Looking for the biaxial strain in the (0001) plane that gives Ge3N4 (P6_3/m) a band gap of 1.64 eV (within 0.04 eV). Using PBEsol in VASP. We can compute at 0, +1, +2 and +3 % and at no other settings.

Initial setting 0 %. Got 2.13 eV. Too high at the first run, which sat at the edge of the settings. So we can only go one way. The next run uses +2 %. Result: 1.66 eV. Result at +2 % is 1.66 eV. That meets 1.64 eV. Stopping here.